Among 8 point defects in crystals that contain nitrogen, one is sought whose gap between filled and empty levels lies within 0.2 eV of 4.1 eV. The gap between filled and empty levels is obtained candidate by candidate from HSE06 calculations in the unnamed plane-wave code. Earlier calculations give the change in volume per atom of every candidate, as set out in the following table.

| candidate | crystal structure | defect | change in volume (%) |
|---|---|---|---|
| MgCN2 | P6_3/mmc | 12.5% B | 0.316 |
| Ba2ZnAsN | P2_1/m | Cu-doped, cell of 40 atoms | -0.292 |
| Ge2N2O | Cmc2_1 | 4.17% P | 1.156 |
| Mg2InSbN4 | Pmn2_1 | Na-doped, cell of 64 atoms | 0.990 |
| MgGeN2 | Pna2_1 | P-doped, cell of 32 atoms | 4.341 |
| SiN2 | Pa-3 | Co-doped, cell of 48 atoms | 0.352 |
| AgBC4N4 | P-43m | As-doped, cell of 40 atoms | 3.106 |
| InN | wurtzite | 6.25% Mn | -1.532 |

Earlier results for point defects in crystals that contain nitrogen show that those with a larger change in volume per atom mostly have a larger gap between filled and empty levels. This guides the choice of candidate. The first candidate is InN with 6.25% Mn, with a gap between filled and empty levels of 0.5 eV. The result falls short of the target. The next candidate is therefore Ge2N2O with 4.17% P, whose change in volume per atom is larger at 1.156 %, and it yields 4.1 eV. As the value meets the target of 4.1 eV within the tolerance, the search ends with this crystal.